Dependence of the lattice parameter a of Ti4Ni4Si3Ge (Pm) on pressure

This section locates, by MACE-MPA-0 calculations in MACE, the pressure for which the lattice parameter a of Ti4Ni4Si3Ge (Pm) equals 6.17 Å within 0.01 Å. Calculations are available only at 0, 4, 8, 12 and 16 GPa.

The calculation at 0 GPa, the starting point, gives 6.23 Å. It is known that pressure usually shortens the lattice parameters. As the result was too high, the search moved to 8 GPa and obtained 6.11 Å.

A straight line through the last two runs reaches the target at about 4.0 GPa. The nearest available setting, 4 GPa, gives 6.17 Å. This value falls within the tolerance, and no further runs are needed.